### Matching a target effective electron mass within crystals of three elements

Goal: one of 11 crystals of three elements with an effective electron mass of 0.108 mₑ, within 0.020 mₑ. Candidates are calculated singly with LDA in GPAW. The crystal structures used here had been relaxed beforehand with r2SCAN+D3(BJ). The table gives the minimum direct gap of each candidate, taken from earlier calculations.

| candidate | minimum direct gap (eV) |
|---|---|
| AlIn7Te8 (Cm) | 0.31 |
| Ga4TeSe3 (P2/m) | 0.52 |
| In4Se3S (C2/m) | 0.33 |
| PtSnS4 (C2/m) | 1.22 |
| ZnSn3O4 (Pmm2) | 1.71 |
| GaInSe2 (P-3m1) | 0.30 |
| SbSCl (Pnma) | 1.66 |
| Hf3SeS5 (R3) | 1.31 |
| SbSBr (Pnma) | 1.67 |
| ZnPS3 (C2/m) | 2.28 |
| Sn2Se3S (P-3m1) | 0.86 |

I choose the next candidate using a trend seen earlier for crystals of three elements: where the minimum direct gap is larger, the effective electron mass is mostly larger as well. The first candidate is Hf3SeS5, with an effective electron mass of 0.541 mₑ. That is too high, so I take a crystal with a smaller minimum direct gap next: GaInSe2, whose minimum direct gap is 0.30 eV. It gives 0.070 mₑ. Linear estimate from the last two runs: a minimum direct gap of about 0.38 eV. Of those left, In4Se3S (0.33 eV) is nearest and gives 0.073 mₑ. Since this falls short, the next candidate should have a larger minimum direct gap. I choose Ga4TeSe3, at 0.52 eV, and get 0.109 mₑ. This is the crystal I was looking for, so the search ends here.